**Search over strain along [010] under uniaxial stress for a target volume per atom in Al2GaInSb3As (Pm)**

This section describes a search for the strain along [010] under uniaxial stress that brings the volume per atom of Al2GaInSb3As (Pm) to 28.750 Å³, within a tolerance of 0.030 Å³. All runs used r2SCAN in VASP. Runs could be performed only at -2, -1, 0, +1 and +2 %.

Starting at 0 %, we obtain 28.896 Å³.

Our value is too high. We know that stretching a crystal usually gives it more volume, so the next setting to try is −2 %, and it yields 28.577 Å³.

A straight line through the last two runs reaches the target at about −0.9 %. The nearest available setting is −1 %, which gives 28.740 Å³.

This is within the tolerance, so the search is complete.